# Search among crystals of space group R3m for a target density

The question was which of 14 crystals of space group R3m had a density of 4.42 g/cm³, within 0.20 g/cm³. It was answered by r2SCAN+rVV10 calculations in VASP, one candidate after another. The mean atomic mass was available for all candidates before the search and is shown in the following table.

```
candidate  mean atomic mass (u)
Al2SbP                       52
ZnSnO3                       46
SnBiSbS4                     83
InBSbP                       70
Hf3N2                       113
NbSe2                        84
CaZnO2                       34
GeSb2S4                      63
Ga2GeTe4                    103
ZnGeN2                       42
SbAsTe2Se                   106
ReSeS                        99
InGe2SbS5                    60
Mg2PBr                       40
```

For crystals of space group R3m, earlier results indicated that the density is mostly higher where the mean atomic mass is higher. This was used to pick candidates. The search began with InBSbP, whose density came out as 5.32 g/cm³. This was too high, so a crystal with a lower mean atomic mass came next: InGe2SbS5, with a mean atomic mass of 60 u. It gave 4.44 g/cm³. The value was within the tolerance, so this crystal was taken as the result of the search.